At which biaxial strain in the (001) plane does the band gap of AuCl (I4_1/amd) reach 2.22 eV, within 0.02 eV? We answer this with HSE06@PBE calculations in GPAW. The crystal structures were relaxed beforehand with another method, r2SCAN. Only the settings -1.5, 0, +1.5 and +3 % are available for runs.

The search begins at 0 %, which gives 2.36 eV. That is too high, and one run does not show which way to go, so we try +3 %. It gives 2.69 eV. A linear estimate from the last two runs points to about −1.3 %, so we run at −1.5 %, the closest setting, and get 2.22 eV. That is close enough to 2.22 eV, so we stop.

The runs described above appear below in the same order as they were made.

```
strain (%)  band gap (eV)
0                    2.36
3                    2.69
−1.5                 2.22
```